At what share of In replaced by Ga does In2AsN (Pmc2_1) get a volume per atom of 16.40 Å³, within 0.20 Å³? Calculations with PBEsol in VASP 6.6.1 answer that. As for the grid, it covers 0, 25, 50, 75 and 100 % and nothing in between, since no other settings could be run.

The first run, at 50 %, gives 18.48 Å³. That is too high, and one run doesn't show which way to go, so the second run is at 0 %. It gives 21.05 Å³. A straight line through the last two runs reaches the target at about 90 %. The nearest available setting is 100 %, which gives 16.32 Å³. With that, the target is met within tolerance and no further runs are needed.

For reference, this table lists every run from the steps above, in order.

```
share replaced (%)  volume per atom (Å³)
50                                 18.48
0                                  21.05
100                                16.32
```